For Ga2AsP (P-4m2), we seek the biaxial strain in the (001) plane giving a minimum direct gap of 0.79 eV, with a tolerance of 0.02 eV, from WC calculations carried out in GPAW 26.7.0. Calculations are available only at -2, -1, 0, +1 and +2 %.

The calculation at 0 %, the starting point, gives 0.93 eV. With the value too high and only one point available, the direction is unclear. A second run at +2 % gives 0.65 eV.

From the last two runs, a linear estimate puts the target at about +1.0 %. The closest available setting is +1 %, which gives 0.80 eV. This meets the target: at +1 %, the value is 0.80 eV.